# Matching a desired density across crystals of two elements

Calculations with the unnamed code at the r2SCAN level are applied to 11 crystals of two elements, one at a time, to find a crystal whose density is 9.39 g/cm³ within 0.30 g/cm³.

The mean atomic mass of every candidate is already known and is listed in the following table.

```
candidate   structure  mean atomic mass (u)
V2W            I4/mmm                 95.24
InPd3      Cu3Au type                108.52
ZrH2           I4/mmm                 31.08
Si3Sn              Cm                 50.74
SnPb            I-4m2                162.95
Ca3Ga8           Immm                 61.64
BaS          P6_3/mmc                 84.70
LuSe        rock salt                126.97
V3Sn            Pm-3n                 67.88
Ta5Mo3         P4/mmm                149.07
Pb3O4            Pbam                 97.94
```

Among crystals of two elements, earlier results indicate that a higher mean atomic mass mostly goes together with a higher density, which served as a guide in selecting the next candidate.

1. The first candidate is ZrH2, whose density comes out as 5.64 g/cm³.
2. The value lies below the target, which points to a candidate whose mean atomic mass is higher. For V3Sn, with 67.88 u, the result is 7.50 g/cm³.
3. Drawing a straight line through the two most recent results places the target at a mean atomic mass of roughly 105.27 u, which leads to InPd3 (108.52 u) and a result of 11.27 g/cm³.
4. On a linear estimate from the two latest results, the target corresponds to a mean atomic mass of roughly 88.25 u, so BaS (84.70 u), the closest of those left, is calculated next and yields 3.51 g/cm³.
5. Joining the last two results by a straight line suggests a mean atomic mass near 102.75 u. The nearest remaining candidate is Pb3O4, with 97.94 u, for which the result is 9.54 g/cm³.

This crystal is therefore the one that was sought, and the search ended there.